The task is to find, among 12 crystals of space group Pm that contain tin, one with a mean nearest-neighbour distance of 2.4905 Å, give or take 0.0200 Å. Candidates are calculated one by one with GFN1-xTB in tblite 0.8.0.

What we do know beforehand is the mean atomic mass of every candidate, as follows.

```
candidate,mean atomic mass (u)
Ge6SnPb,95.2
Ge3SnC4,48.1
Si16Ge2SnPb,46.0
Ge6SnC,70.8
Si3Ge11Sn2,70.0
Si3Ge3SnC,54.1
Ge5Sn3,89.9
SiGe5Sn2,78.6
Si5Sn,43.2
Ge12SnC3,64.1
Si5Ge3SnC3,42.8
Si5SnC6,27.6
```

The choice is guided by what earlier results show for crystals of space group Pm that contain tin: those with a higher mean atomic mass mostly also have a larger mean nearest-neighbour distance. Beginning with Ge5Sn3, we obtain a mean nearest-neighbour distance of 2.5548 Å. To bring the value down, the next choice has a lower mean atomic mass: SiGe5Sn2, at 78.6 u, giving 2.4899 Å. That settles it: this is the crystal that meets the target of 2.4905 Å.